Share of Pb replaced by Mg required for a target Poisson's ratio of PbSe (rock salt)

Calculations with PBEsol in VASP 6.6.1 determine the share of Pb replaced by Mg at which the Poisson's ratio of PbSe (rock salt) comes to 0.253, within 0.002. Calculations are available only at 0, 25, 50, 75 and 100 %.

Starting at 100 % gives 0.223. The first run sat at one end of the settings and fell short of the target. Only one side is left to search, so 75 % comes next, with 0.249. Not far enough yet. Continuing to 50 % gives 0.259. No setting meets the tolerance. The target 0.253 lies between the results for 50 % and 75 %, but neither is close enough. The nearest is 75 %, with 0.249. Linear interpolation reaches the target at about 65 %.